**Which of the crystals that contain silver reaches a target maximum zone-centre phonon frequency without LO shift**

Which of 12 crystals that contain silver has a maximum zone-centre phonon frequency without LO shift of 232.7 cm⁻¹, within 8.0 cm⁻¹? The maximum zone-centre phonon frequency without LO shift is calculated for one candidate at a time, with PET-OMat-S in UPET 0.3.1. For each candidate, the volume per atom is already available from earlier calculations.

```
candidate     structure  volume per atom (Å³)
LaNiAg            P-6m2                 22.44
TaAgIr2         Heusler                 16.01
Cu5AgPtRu          Pmm2                 13.38
TaAl2Ag          I4/mmm                 16.81
In5Ni2Ag2Bi        P3m1                 21.79
CuAgAuSn           P3m1                 20.25
Ag2Au3Pd2Si3       P2/m                 17.25
MgZnAg2H6         Fm-3m                 10.29
V2AgSb3           P-4m2                 19.75
Ni3Ag3Sn2          Pmm2                 16.01
NiAg2Ru         Heusler                 15.32
VNiAg              Imm2                 13.78
```

The choice here is guided by earlier results for crystals that contain silver: a larger volume per atom mostly comes with a lower maximum zone-centre phonon frequency without LO shift. We start with In5Ni2Ag2Bi, which gives 164.8 cm⁻¹. The value falls short of the target, so the next choice is V2AgSb3, whose volume per atom is smaller at 19.75 Å³. Its result is 227.7 cm⁻¹. The search is complete. The 227.7 cm⁻¹ found for V2AgSb3 lies within the tolerance.